## Finding the biaxial strain in the (001) plane that gives Mg5ZnO6 (C2/m) a chosen effective hole mass

The question is at which biaxial strain in the (001) plane the effective hole mass of Mg5ZnO6 (C2/m) reaches 1.70 mₑ, within 0.01 mₑ. Calculations with PBE in SIESTA answer it. Runs are available only at the following settings: -2, -1, 0, +1 and +2 %.

Run one is at 0 %. It gives 1.73 mₑ. The target is lower. With one run only, the way to go is unclear. The next run is at +1 %. It gives 1.70 mₑ. The result matches the target of 1.70 mₑ within the tolerance. The search stops after two runs.